We search 12 crystals of space group P2/m for one with a formation energy of -1.0241 eV/atom, within 0.0900 eV/atom. One candidate at a time is calculated with MACE-MPA-0+D3(BJ) in MACE. From earlier calculations, the mean nearest-neighbour distance of every candidate is already known:

\begin{tabular}{lr}
\hline
candidate & mean nearest-neighbour distance (Å) \\
\hline
Bi2Te2Se & 2.99 \\
TiPtS4 & 2.41 \\
ScSbTe3 & 2.91 \\
InCu7O4 & 1.88 \\
LiCu7O4 & 1.83 \\
BaSrP4O12 & 1.81 \\
ZnCdH4O4 & 1.22 \\
Cu7AuO4 & 1.86 \\
Bi2SeS2 & 2.80 \\
ZrSi2GeO8 & 1.83 \\
ZrHfS4 & 2.54 \\
AgSbH4O4 & 1.25 \\
\hline
\end{tabular}

Among crystals of space group P2/m, a larger mean nearest-neighbour distance mostly goes with a higher formation energy, as earlier results show. We use this to choose among the candidates.

We start with LiCu7O4, which gives -0.5943 eV/atom. Too high. Following the rule of thumb, we pick AgSbH4O4, with a smaller mean nearest-neighbour distance of 1.25 Å. The result is -0.9793 eV/atom. No further crystals need to be checked, because this result is within the tolerance. This crystal is the one that was looked for.